Searching crystals of space group P2_1/c for a chosen maximum zone-centre phonon frequency without LO shift

Among 11 crystals of space group P2_1/c, we look for a maximum zone-centre phonon frequency without LO shift of 756.71 cm⁻¹ with a tolerance of 20.00 cm⁻¹. The maximum zone-centre phonon frequency without LO shift of each candidate is calculated with PET-OMat-S in UPET, one at a time. The table below lists the bulk modulus for each candidate. These values come from earlier calculations.

| candidate | bulk modulus (GPa) |
|---|---|
| HfVO4 | 211.0 |
| SrGa2As2 | 39.8 |
| K2SnI6 | 6.0 |
| HfSnS4 | 61.4 |
| CrCoTe4 | 79.9 |
| La2SnPbS6 | 51.9 |
| MgNiTe4 | 51.0 |
| TaIrO4 | 236.5 |
| CdNiSb4 | 64.2 |
| CoAuTe4 | 63.6 |
| ZrO2 | 191.4 |

For crystals of space group P2_1/c, earlier results give a useful rule: when the bulk modulus is higher, the maximum zone-centre phonon frequency without LO shift is mostly higher too. The choice below follows this rule. We start with K2SnI6, which gives 152.69 cm⁻¹. To raise the result, we choose a higher bulk modulus. The candidate ZrO2 (191.4 GPa) gives 719.13 cm⁻¹. Linear estimate: a bulk modulus of about 203.7 GPa. Nearest candidate left: HfVO4, with 211.0 GPa. Result: 765.74 cm⁻¹. The value is within the tolerance. This crystal is therefore the one sought, and the search ends after three runs.